Which of 8 crystals of four elements has a longitudinal speed of sound of 3.9 km/s, within 0.1 km/s? We calculated the longitudinal speed of sound with PBEsol in VASP, one candidate at a time. For each candidate, the mean nearest-neighbour distance is already available from earlier calculations and is given in the table below.

```
candidate   structure  mean nearest-neighbour distance (Å)
In4GeSb2Te      I-42m                                2.707
YScV2O8           I-4                                1.818
AlGaAg2Se4        I-4                                2.458
CdSnPbCl6        P312                                2.685
Zn2BeSeS2        P3m1                                2.259
Ca2ZnWO6        Fm-3m                                2.089
HfSi3Ge2N8         C2                                1.769
ZnAl2SiAs4      I-42m                                2.401
```

For crystals of four elements, earlier results indicate that the longitudinal speed of sound is mostly lower where the mean nearest-neighbour distance is larger. The search made use of this relation. The first candidate, CdSnPbCl6, gives a longitudinal speed of sound of 3.5 km/s. As the result falls short of the target, we turned to a crystal with a smaller mean nearest-neighbour distance, namely AlGaAg2Se4 (2.458 Å), which yields 4.0 km/s. This agrees with the target of 3.9 km/s within the tolerance, so this crystal is the one sought, identified after two runs.